The question considered here is which of 12 crystals of three elements reaches an effective electron mass of 0.144 mₑ to within 0.030 mₑ. Calculations in PySCF 2.15.1 with WC address it, candidate by candidate. The calculations were performed on crystal structures that had first been relaxed with PBEsol.

Values of the minimum direct gap, obtained in earlier calculations, are available for all candidates and are given below.

```
candidate              minimum direct gap (eV)
LuScO3 (P3m1)                              3.9
Cd2SeS (P-4m2)                             0.6
AlIn3N4 (P-43m)                            0.5
Zn2SeS (P3m1)                              1.3
Ga3AlN4 (P-43m)                            2.3
YAl3N4 (P-43m)                             3.1
LaPtSb (half-Heusler)                      0.4
Al2SbAs (P-4m2)                            0.6
HfPtGe (half-Heusler)                      1.4
Zn2TeSe (P3m1)                             0.4
ScInN2 (P-4m2)                             1.9
Sc3AlN4 (P-43m)                            2.4
```

The choice of candidates draws on earlier results for crystals of three elements, which indicate that a larger minimum direct gap mostly goes together with a larger effective electron mass.

The calculation for YAl3N4, taken first, gives 0.255 mₑ. The result is above the target, which points to a crystal with a smaller minimum direct gap. For Sc3AlN4, with a minimum direct gap of 2.4 eV, the value obtained is 0.485 mₑ. The value obtained for Sc3AlN4 moved in the wrong direction, indicating that the minimum direct gap is not all that governs the result. To lower the result, a candidate with a smaller minimum direct gap is selected, namely Zn2SeS (1.3 eV). It yields 0.124 mₑ. This crystal is therefore the one that was sought, and the search ends after three runs.